The question was which of 11 crystals of three elements reaches a band gap of 4.4 eV within 0.2 eV, and we answered it by calculating one candidate at a time with HSE03 in the unnamed code. We took structures that had already been relaxed with r2SCAN. The candidates and their known mean atomic mass are as follows.

| candidate | structure | mean atomic mass (u) |
|---|---|---|
| SrCu2O2 | I4_1/amd | 49.3 |
| NaMgSb | P6_3mc | 56.4 |
| CsSN | Amm2 | 59.7 |
| La3Pd3As4 | I-43d | 103.6 |
| Al2CoO4 | spinel | 25.3 |
| AlHO2 | Pmn2_1 | 15.0 |
| ZrTi3O8 | P2 | 30.2 |
| AlInP2 | R3m | 50.9 |
| LiInTe2 | P3m1 | 94.2 |
| Ba3Zr2O7 | I4/mmm | 58.9 |
| Fe2CoO4 | spinel | 33.5 |

In earlier results for crystals of three elements, the band gap was mostly smaller where the mean atomic mass was higher. The search uses this as a guide.

Starting with AlInP2, we obtain 1.8 eV.

The result is under the target, so the next choice was Al2CoO4, with its lower mean atomic mass of 25.3 u. It gives 4.5 eV.

This lies within the tolerance around the target of 4.4 eV, so this crystal is the one sought, found after two runs.